Which of 14 films with (110) faces has a band gap of 3.994 eV, within 0.200 eV? Candidates are calculated one at a time with LDA in GPAW. The following table gives the mean nearest-neighbour distance of every candidate. These values come from earlier calculations.

```
candidate,crystal structure,film,mean nearest-neighbour distance (Å)
LiAl(110),–,"11 Å, Li at the surface",2.6957
ZnSe(110),zinc blende,7.9 Å,2.3608
InAlN2(110),I-42d,8.2 Å,1.9000
TiMoSi4(110),F222,8.0 Å,2.4636
ZnTe(110),zinc blende,6.4 Å,2.5472
NbAlRu2(110),P4/mmm,8.7 Å,2.5611
CdSe(110),rock salt,8.0 Å,2.6332
NbNiSi(110),half-Heusler,7.9 Å,2.3483
TaNbWC3(110),I4mm,6.6 Å,2.1036
ZrSiO4(110),I4_1/amd,4.6 Å,1.7221
Zn2Ge2As3P(110),–,"8 Å, P at the surface",2.3427
AlP(110),zinc blende,3.8 Å,2.2763
SiO2(110),I-4,18.5 Å,1.6054
ZrO2(110),I4_1/amd,7.0 Å,1.9689
```

Among films with (110) faces, a larger mean nearest-neighbour distance has mostly gone together with a smaller band gap in earlier results, and the choice was made accordingly.

The search begins with ZnSe(110), which gives 1.881 eV. The value is under the target. Next is InAlN2(110), whose mean nearest-neighbour distance is smaller, at 1.9000 Å. The result is 0.974 eV. The rule of thumb fails for InAlN2(110), whose result is further from the target. So the mean nearest-neighbour distance is not the only relevant quantity. Since the value is too low, the next candidate should have a smaller mean nearest-neighbour distance. SiO2(110) (1.6054 Å) is chosen and gives 3.827 eV. This crystal is therefore the one that was looked for.